## A screen of crystals that contain tantalum for a given effective hole mass

Here we have 10 crystals that contain tantalum. We want one whose effective hole mass is 1.96 mₑ, give or take 0.07 mₑ. The runs use PBE in VASP, one candidate at a time.

We already have the band gap for all candidates from earlier calculations. They are listed below.

```
candidate,structure,band gap (eV)
LaTaSn2O6,R-3,2.47
NaLiTaNbSe6,R3,0.59
YTaO4,P2_1,3.15
TaSbN2O,Fmmm,0.37
Ta2Mn2O7,Fd-3m,1.36
Ba2TaSbO6,Fm-3m,1.85
TaNbAl2O8,C2/m,1.60
Sc2TaNbO8,Pmmm,2.18
TiTaGaO6,P4_2nm,1.79
TaAlSi2O8,I-4m2,3.81
```

The band gap helps us here. In earlier results for crystals that contain tantalum, crystals with a larger band gap mostly also had a larger effective hole mass.

Our first choice is LaTaSn2O6. The calculated effective hole mass is 0.71 mₑ. This lies below the target. So we move to a larger band gap. TaAlSi2O8 has 3.81 eV and gives 1.97 mₑ. That is close enough. TaAlSi2O8 gives 1.97 mₑ, which matches the target of 1.96 mₑ.